My aim was to find the biaxial strain in the (001) plane for which the in-plane stress of BaSrTi2O6 (Cm) comes to 1.36 GPa with an accuracy of 0.40 GPa. I did this with PBEsol in Quantum ESPRESSO. Runs were possible only at -2, -1, +1 and +2 %, so I had to choose from these values.

My first run, at -1 %, gave -1.73 GPa. The value so far was too low. Since more stretching needs more tensile stress, I moved to +1 %, which gave 1.63 GPa.

That is close enough to the target of 1.36 GPa, and the search ended after two runs. If I interpolate between the runs, exactly 1.36 GPa would be reached at about +0.84 %.